Which of these 14 crystals that contain scandium has a Fermi velocity of 5.93 ×10⁵ m/s, within 0.20 ×10⁵ m/s? To find out, we calculate the Fermi velocity candidate by candidate, with PBEsol in ABINIT 10.8.3.

From earlier calculations, the mean nearest-neighbour distance of each candidate is already known. The values are listed below.

```
candidate	mean nearest-neighbour distance (Å)
ScHf2Nb (Pmm2)	3.0095
ScSe (rock salt)	2.6973
MgSc (CsCl type)	3.0864
ScAg (CsCl type)	2.9285
ScRu (CsCl type)	2.7430
ScS (rock salt)	2.5729
ScCd (CsCl type)	3.0192
ScGaSb2 (R-3m)	2.8777
ScH2 (fluorite)	2.0461
ScGaAs2 (R-3m)	2.6739
ScGaP2 (R-3m)	2.5747
ScCu (CsCl type)	2.7799
ScB2 (P6/mmm)	2.0402
ScPt (CsCl type)	2.8214
```

In earlier results for crystals that contain scandium, crystals whose mean nearest-neighbour distance is larger mostly have a Fermi velocity that is lower. This gives us a reasonable order in which to try the candidates. We start the search with ScSe and obtain 6.71 ×10⁵ m/s. Since the value is too high, the next candidate should have a larger mean nearest-neighbour distance. We take ScGaSb2, with 2.8777 Å, which gives 5.95 ×10⁵ m/s. This crystal is the one we were looking for, so the search ends here.